Among 11 crystals with the half-Heusler structure, which one has a density equal to 8.1 g/cm³, to within 0.2 g/cm³? We answer this by calculating the density of candidates in turn, using PET-OMat-S in UPET. For every candidate the mean atomic mass is known beforehand, as listed here.

```
candidate,mean atomic mass (u)
AlCoCu,49.8
CoSiGe,53.2
NiCuSi,50.1
GaInPt,126.5
CePtBi,181.4
TaIrSn,164.0
LuPdSb,134.4
ZrPdSn,105.5
InNiSn,97.4
VRuSi,60.0
NaLiSe,36.3
```

We are guided by earlier results for crystals with the half-Heusler structure: within this group, a higher mean atomic mass mostly goes with a higher density.

The first candidate is NaLiSe, whose density comes out at 2.6 g/cm³. The target has not been reached, and so the next choice is LuPdSb, with a higher mean atomic mass (134.4 u). This gives 9.7 g/cm³. Drawing a straight line through the two most recent results, we expect the target near a mean atomic mass of 112.3 u. The closest remaining candidate is ZrPdSn, at 105.5 u, which yields 8.1 g/cm³. This is the crystal that meets the target of 8.1 g/cm³, and we stop after three runs.